**Searching crystals with the half-Heusler structure for a wanted maximum zone-centre phonon frequency without LO shift**

To find a maximum zone-centre phonon frequency without LO shift of 388.14 cm⁻¹ within 10.00 cm⁻¹ among 9 crystals with the half-Heusler structure, we calculated the candidates one at a time with PET-OMat-S in UPET.

Earlier calculations have already provided the mean nearest-neighbour distance for all candidates. They are:

| candidate | mean nearest-neighbour distance (Å) |
|---|---|
| MoSO | 2.411 |
| RuWSi | 2.523 |
| MnAuSn | 2.757 |
| CoCuPt | 2.443 |
| HoPtSb | 2.855 |
| LiMgSb | 2.754 |
| MnPtSb | 2.697 |
| MnPtP | 2.535 |
| MnPtAs | 2.602 |

In earlier results for crystals with the half-Heusler structure, the ones with a larger mean nearest-neighbour distance have mostly had a lower maximum zone-centre phonon frequency without LO shift. We use this to pick the next candidate. Starting with RuWSi, we get 301.41 cm⁻¹. Too low. We move to a smaller mean nearest-neighbour distance and try MoSO (2.411 Å), which gives 391.11 cm⁻¹. MoSO comes out at 391.11 cm⁻¹, close enough to 388.14 cm⁻¹. In all, the search needed two runs.